The biaxial strain in the (010) plane at which the minimum direct gap of Sc2Ga3InN6 (Pm) reaches 0.979 eV, within 0.001 eV, is sought by calculations with PBEsol in VASP. Only the settings -1.5, -0.75, 0, +0.75 and +1.5 % are available for runs.

A first run is made at 0 % and gives 0.967 eV. A second run at +0.75 % is needed, because the first value is too low and one run gives no direction. It yields 0.939 eV. The change moved away from the target. The next run is therefore made on the other side, at -1.5 %, giving 0.982 eV. A run at -0.75 % follows, as the target lies between the results at -1.5 % and 0 %. The value obtained is 0.979 eV. With this, 0.979 eV is reached within the tolerance, and no further setting is tried.